Among 12 crystals of three elements, we look for one with a minimum direct gap of 4.164 eV, within 0.200 eV. The minimum direct gap is calculated with PBEsol0 in VASP 6.6.1 for one candidate after another. The atomic positions and cell shapes come from an earlier relaxation with PBEsol. We start from the mean atomic mass of the candidates, known in advance and given in the following table.

```
candidate,structure,mean atomic mass (u)
SrTiO3,I4/mcm,36.7
AlCuCl4,P-42c,38.7
MgGeO3,R-3,29.0
HfTiO4,I-4m2,48.4
Ga3SbAs2,I-4m2,80.1
Al2SbAs,P3m1,62.7
Ce2ZrO6,P-3m1,51.9
SnPbO3,P4mm,74.8
LiAlCl4,P-42c,29.3
ScInSe3,P6_3/mmc,79.3
AlGaO3,R32,28.9
ZnCdO2,P-4m2,52.4
```

To choose the next candidate, we use a trend seen in earlier results for crystals of three elements: where the mean atomic mass is higher, the minimum direct gap is mostly smaller.

The first candidate is MgGeO3, and its minimum direct gap comes out as 6.586 eV.

The value lies above the target. Moving to a higher mean atomic mass, we calculate Ce2ZrO6, whose mean atomic mass is 51.9 u, and get 4.217 eV.

This crystal meets the requirement, which completes the search.